Which biaxial strain in its plane brings the maximum zone-centre phonon frequency without LO shift of NbSe2 (single layer) to 303 cm⁻¹, within 1 cm⁻¹? LDA calculations in VASP 6.6.1 are made at several settings to find out. The available settings are limited to -0.75, 0, +0.75 and +1.5 %.

The first run, at 0 %, gives 298 cm⁻¹. This is too low, and one run does not show which way to go. A second run at +1.5 % gives 286 cm⁻¹.

A linear estimate from the last two results puts the target near -0.62 %. The closest setting is -0.75 %, which gives 303 cm⁻¹. This meets the target of 303 cm⁻¹ within the tolerance, and the search stops after three runs.

The complete sequence of runs is given in the following table.

```
strain (%)  max. phonon at Γ, no LO shift (cm⁻¹)
0                                            298
1.5                                          286
-0.75                                        303
```